At which share of P replaced by Sb does the Poisson's ratio of ZnGeP2 (I-42d) reach 0.231, within 0.001? I ran r2SCAN calculations in the unnamed plane-wave code to find out. The runs are limited to the following settings: 0, 25, 50, 75 and 100 %.

Starting at 25 % gives 0.235. That's too high, and one run doesn't show which way to go, so the next is at 0 %. It gives 0.231. Good enough. The search ends here, after two runs in total.